# Finding the biaxial strain in the (001) plane that gives GaIn3SbAs3 (Pm) a target mean nearest-neighbour distance

The search looks for the biaxial strain in the (001) plane that brings the mean nearest-neighbour distance of GaIn3SbAs3 (Pm) to 2.621 Å within 0.001 Å, using PET-OMat-S calculations in UPET. Calculations can be run at -2.25, -1.5, -0.75 and 0 % and at no other settings.

The first run, at −1.5 %, gives 2.613 Å.
The current value is too low. Since stretching a crystal usually moves its atoms apart, the next run uses 0 %, which gives 2.631 Å.
A straight line through the last two runs reaches the target at about −0.83 %. The nearest available setting, −0.75 %, gives 2.621 Å.
This meets the target 2.621 Å within the tolerance. The search ends here, after three runs.

The following table gives every run in order of execution.

```
strain (%),mean nearest-neighbour distance (Å)
-1.5,2.613
0,2.631
-0.75,2.621
```